Progress report: searching crystals of space group I-4m2 for a chosen formation energy

Among 13 crystals of space group I-4m2, we want one with a formation energy of -2.44 eV/atom, accepting a deviation of up to 0.10 eV/atom. The candidates are run one by one with PBEsol in CP2K.

For each candidate we already know the mean atomic mass, as shown below.

| candidate | mean atomic mass (u) |
|---|---|
| TiGe | 60.25 |
| Al2GaSbAs2 | 65.88 |
| VMoC | 52.97 |
| MgZn2Te3 | 89.64 |
| TaNbB2O8 | 35.29 |
| TaGe | 126.79 |
| CoNi2Ru3Si3 | 62.64 |
| LaLuV2O8 | 45.31 |
| GaIn2SbAs2 | 95.16 |
| TaAlO4 | 45.32 |
| NbVO4 | 34.64 |
| TiTaNb2C4 | 57.83 |
| WMoC | 97.27 |

A useful guide comes from earlier results for crystals of space group I-4m2: where the mean atomic mass is higher, the formation energy is mostly higher as well. For the first candidate, VMoC, the result is -0.25 eV/atom. Since the value is too high, we picked NbVO4, which has a lower mean atomic mass of 34.64 u. The result is -2.51 eV/atom. The result lies close enough to -2.44 eV/atom, which makes this crystal the one we wanted. The search ended after two runs.